# Locating the share of In replaced by Sc at which In2O3 (Pbcn) reached the desired formation energy

The search concerned In2O3 (Pbcn): at which share of In replaced by Sc would its formation energy be -2.0019 eV/atom, within 0.1000 eV/atom? It was carried out with PBE in VASP. No settings other than 0, 25, 50, 75 and 100 % could be used for the runs.

Starting at 50 %, the calculation gave -2.4940 eV/atom. As the result lay below the target and the direction was not yet known, a second run was made at 100 %. This gave -3.4844 eV/atom. A straight line through the two most recent runs met the target at roughly 25 %. Since 25 % was the nearest available setting, it was taken next. It gave -2.0117 eV/atom. This result met the target of -2.0019 eV/atom within the tolerance, which ended the search after three runs.

All calculations mentioned in this section appear below, listed in the sequence in which they were run.

| share replaced (%) | formation energy (eV/atom) |
|---|---|
| 50 | -2.4940 |
| 100 | -3.4844 |
| 25 | -2.0117 |